The question was at which biaxial strain in the (001) plane the maximum zone-centre phonon frequency without LO shift of AlAs (zinc blende) reaches 365.23 cm⁻¹, within 0.90 cm⁻¹. It was answered by calculations with PBEsol in VASP. Runs can only be carried out at the following settings: -3, -2, -1 and 0 %.

At 0 %, the first run gave 353.42 cm⁻¹. Since the first run already used an extreme setting and its value came out too low, the search could only continue in one direction. The next run was made at -2 %, which gave 364.88 cm⁻¹. The tolerance is met by this value, so the search was concluded.